Which of 13 crystals that contain boron has a band gap of 0.811 eV, within 0.200 eV? To answer this, the band gap is computed with PBEsol, using Quantum ESPRESSO, for one candidate at a time. From earlier calculations, the mean nearest-neighbour distance is known for every candidate. The values are shown below.

```
candidate,structure,mean nearest-neighbour distance (Å)
Ba2CdB6O12,R-3,1.53
MgZrB2O6,R-3,1.53
TaV2B6,R-3m,1.93
B2AsN,Pm,1.68
NbB2,P6/mmm,2.00
TlBO3,R-3c,1.56
BAs,NiAs type,2.31
InB3N4,P-43m,1.70
LiB,P6_3/mmc,1.93
SrHfB2C2,P-3m1,2.02
InB3P4,I-42m,2.05
RbBC7,Amm2,1.63
In2BP3,I-4m2,2.30
```

Earlier results for crystals that contain boron indicate that the mean nearest-neighbour distance and the band gap mostly move in opposite directions. Candidates with a larger mean nearest-neighbour distance are therefore expected to have a smaller band gap.

The first calculation is made for B2AsN and yields 0.000 eV.

The result lies below the target, so the search turns to Ba2CdB6O12, whose mean nearest-neighbour distance of 1.53 Å is smaller. Its calculated value is 4.420 eV.

From the last two results, a linear estimate puts the target at a mean nearest-neighbour distance of about 1.65 Å. The best match among the remaining candidates is RbBC7, with 1.63 Å. It gives 0.413 eV.

A straight line through the last two results places the target at a mean nearest-neighbour distance of about 1.62 Å. Of the remaining candidates, TlBO3 comes nearest, with 1.56 Å, and it gives 0.744 eV.

Since this result is within the tolerance of the target value, the search among the candidates is complete.